Search among 10 crystals that contain magnesium for a band gap of 1.106 eV, tolerance 0.080 eV. Each candidate run separately with PBE in FLEUR. Note on geometry. Relaxed earlier with PBEsol, a different method. Known mean atomic mass for each candidate:

| candidate | structure | mean atomic mass (u) |
|---|---|---|
| CaMgH4 | I4_1md | 11.40 |
| Mg3Al | Cu3Au type | 24.97 |
| SrMgInAg | I4/mmm | 83.65 |
| MgCdTe2 | P4/mmm | 97.98 |
| MgZn6O7 | C2/m | 37.76 |
| MgSnO3 | cubic perovskite | 38.20 |
| Mg2PBr | P-6m2 | 39.87 |
| MgCdGeSnO6 | R3 | 42.40 |
| MgZn2O3 | P-3m1 | 33.84 |
| MgCd3Se2S2 | P3m1 | 72.95 |

Earlier results on crystals that contain magnesium: as the mean atomic mass rises, the band gap mostly falls. A higher mean atomic mass usually means a smaller band gap. This guides which candidate to try.

Began with MgZn2O3, which gives 1.970 eV.

The value is too high. With a higher mean atomic mass of 42.40 u, MgCdGeSnO6 is next and gives 1.648 eV.

Over target, so higher mean atomic mass next. Candidate MgCd3Se2S2, mean atomic mass 72.95 u. Result: 1.074 eV.

The crystal we looked for is found. The search ends.